Which share of Se replaced by S brings the density of GeSe2 (I-42d) to 3.641 g/cm³, give or take 0.080 g/cm³? The calculations below, done with PBEsol in GPAW 26.7.0, settle it. As for the grid, it covers 0, 25, 50, 75 and 100 % and nothing in between, since no other settings could be run.

The first run, at 25 %, gives 4.427 g/cm³. That is too high, and one run doesn't show which way to go, so the second run is at 0 %. It gives 4.786 g/cm³. From a linear estimate through the last two runs, the target should be near 80 %. The closest available setting, 75 %, gives 3.657 g/cm³. Close enough: the result is within tolerance, and three runs were needed in total.